**Share of Ge replaced by Si as a control on the formation energy of ZrCo6Ge6 (P6/mmm)**

At which share of Ge replaced by Si does the formation energy of ZrCo6Ge6 (P6/mmm) reach -0.6157 eV/atom, within 0.0100 eV/atom? I answer this question with calculations using LDA in Quantum ESPRESSO. The available data are limited to the settings 0, 33.3, 66.7, 83.3 and 100 %.

I started the search at 0 %, where the value comes out as -0.4304 eV/atom. I began at one end of the range of settings, and the result there was too high. All remaining candidates lie on the opposite side, so the second run uses 33.3 %. It gives -0.5229 eV/atom. The straight line through the previous two results meets the target near 67 %. I chose 66.7 % as the closest setting and obtained -0.6149 eV/atom. This lies within the tolerance of the target, so I end the search here, after three runs.